Locating a target band gap within crystals that contain magnesium

Objective: identify which of 10 crystals that contain magnesium has a band gap of 4.0 eV, within 0.2 eV. The band gap is calculated for one candidate at a time with LDA in GPAW. Prior to these calculations, all structures were relaxed with r2SCAN.

Each candidate is listed with its mean atomic mass, which does not need to be calculated.

```
candidate,mean atomic mass (u)
K2MgC2O6 (R-3m),20.23
MgIn2Se4 (I-42m),81.40
Li2MgC2O6 (R-3),14.38
MgSc4ZnSe8 (F-43m),64.38
Mg2Co3Cu3C2 (P-4m2),44.01
MgSe (zinc blende),51.64
LuYMg6 (P4/mmm),51.21
MgZnO2 (P-6m2),30.42
Ca2LiMg2B3N6 (Fmmm),18.01
Mg3Zn5O8 (Pm),32.99
```

The choice is guided by earlier results for crystals that contain magnesium: in these, the band gap is mostly smaller where the mean atomic mass is higher.

The search begins with MgSc4ZnSe8, which gives 0.4 eV. To raise the result, Li2MgC2O6 is chosen, whose mean atomic mass is lower (14.38 u). Its value is 4.4 eV. Linear estimate: target at mean atomic mass ≈ 19.38 u. Nearest remaining candidate: K2MgC2O6, mean atomic mass 20.23 u. Result: 4.0 eV. This crystal meets the criterion, which concludes the search.